For Ba2TaBiO6 (Fm-3m), we want to find the strain along [111] under uniaxial stress at which the minimum direct gap comes to 3.726 eV, within 0.006 eV. We answer this with calculations using HSE06@PBE in GPAW 26.7.0. The atomic positions and cell shapes come from an earlier relaxation with PBEsol. To answer this, we work with a short list of settings: 0, +1, +2 and +3 %. No other settings can be used for the runs.

The first run, at 0 %, gives 3.765 eV. With +1 %, the next run gives 3.730 eV. We chose this setting because the first run, made at one end of the range, gave a value that was too high, which leaves only the settings on one side. We have reached 3.726 eV within the tolerance, and the search ends here.